# Finding the strain along [0001] under uniaxial stress that gives ScFeBi2O6 (R3) its wanted volume per atom

The aim is to find the strain along [0001] under uniaxial stress at which ScFeBi2O6 (R3) attains a volume per atom of 12.99 Å³, to within 0.01 Å³. Calculations with PBEsol in the unnamed plane-wave code provide the answer. Runs are available at -1.5, -0.75, 0, +0.75 and +1.5 % and at no other settings.

Starting at 0 %, we find 12.92 Å³.

The search now has a value that is too low. Because stretching a crystal usually gives it more volume, it turns to +1.5 %, and this run produces 13.05 Å³.

A linear estimate places the target at about +0.81 %. Taking the nearest available setting, +0.75 %, we obtain 12.99 Å³.

This meets the target of 12.99 Å³ within the tolerance, so no further runs are needed.